**Tuning the band gap of ScAlN2 (P3m1) by biaxial strain in the (0001) plane**

The band gap of ScAlN2 (P3m1) is to reach 3.068 eV, within 0.020 eV, by choice of the biaxial strain in the (0001) plane. Runs use PBEsol in SIESTA 5.4.2. The settings open to calculation are -4.5, -3, -1.5 and 0 %, and no others.

First run at 0 %: 3.260 eV. The result of the first run, made at an end of the range, is too high. Only settings on one side are left, and −3 % comes next, giving 2.907 eV.

By a straight line through the last two runs, the target lies near −1.6 %. At −1.5 %, the nearest available setting, the result is 3.071 eV. This meets the target within the tolerance. The search ends after three runs.

The table below gives every run in order of execution.

```
strain (%)  band gap (eV)
0                   3.260
−3                  2.907
−1.5                3.071
```